We want the strain along [001] under uniaxial stress at which Si7Ge (Pm) has a transverse strain of 0.44 %, to within 0.04 %. To find it we run r2SCAN in VASP at several settings. The setup allows runs at -2.4, -1.2, +1.2 and +2.4 % and at nothing in between.

At +1.2 % the result is -0.21 %. The value so far is too low. Since a crystal that is stretched in one direction usually shrinks across it, the next setting to try is -2.4 %, which gives 0.45 %. This is within the tolerance, and the search is complete after two runs. By interpolation between the runs, 0.44 % exactly corresponds to about -2.35 %.